The goal was to find, among 8 crystals that contain phosphorus, a crystal with a minimum direct gap of 0.663 eV, give or take 0.030 eV. Candidates were calculated one by one with PBE in VASP. The mean atomic mass was already known for every candidate, as the table below lists.

| candidate | structure | mean atomic mass (u) |
|---|---|---|
| AlGaIn2P4 | Pmm2 | 56.28 |
| AlBSbP | P3m1 | 47.63 |
| Bi4PBrO4 | C2/m | 101.08 |
| Rb3GaP2 | C2/c | 64.68 |
| Sc2BeP2S | P-6m2 | 32.16 |
| Ga2InAsP2 | Imm2 | 65.19 |
| CdP | Pbca | 71.69 |
| Al3GaB2P6 | Cm | 29.84 |

The choice of candidates drew on a pattern seen earlier in crystals that contain phosphorus: where the mean atomic mass was higher, the minimum direct gap was mostly smaller.

AlGaIn2P4 was calculated first. Its minimum direct gap came to 1.153 eV. That was too high, so the next candidate had a higher mean atomic mass: Bi4PBrO4, with 101.08 u. It gave 0.419 eV. Since the value was below the target, CdP was tried next, with a lower mean atomic mass of 71.69 u. The result was 0.651 eV. That was close enough to 0.663 eV, so this crystal was the one the search had been looking for. It took three runs.